Finding a crystal with a wanted refractive index among crystals of four elements

The question was which of 12 crystals of four elements has a refractive index of 3.310, within 0.050. The refractive index had to be calculated with PBEsol in the unnamed code for one candidate at a time. As a starting point, here are the band gaps of the candidates from earlier calculations.

| candidate | band gap (eV) |
|---|---|
| Mg2Zn2CdSe5 (Imm2) | 1.365 |
| Na4WMoO8 (F-43m) | 4.544 |
| Zn5CdSe2S4 (P3m1) | 1.338 |
| InPSe2S2 (C2) | 1.620 |
| BaSrZr2O6 (Pmm2) | 3.244 |
| LaLuAl2O6 (P4/mmm) | 3.192 |
| Cs4HfGeCl12 (R-3m) | 2.559 |
| CsRbPb2I6 (Pmn2_1) | 2.348 |
| Sc2GaIn2N5 (Cm) | 1.679 |
| CaCdSi2O6 (C2/c) | 3.528 |
| Zn2AlAgS4 (I-42m) | 1.816 |
| Al2Ga4As3P3 (P1) | 1.295 |

To choose the next candidate, I relied on earlier results for crystals of four elements: those with a larger band gap mostly show a lower refractive index.

Starting with Zn2AlAgS4, I obtained a refractive index of 2.488.

Since this falls short of the target, I turned to a crystal with a smaller band gap, namely Al2Ga4As3P3 (1.295 eV), and obtained 3.288.

This is the crystal I was looking for, so the search ends here.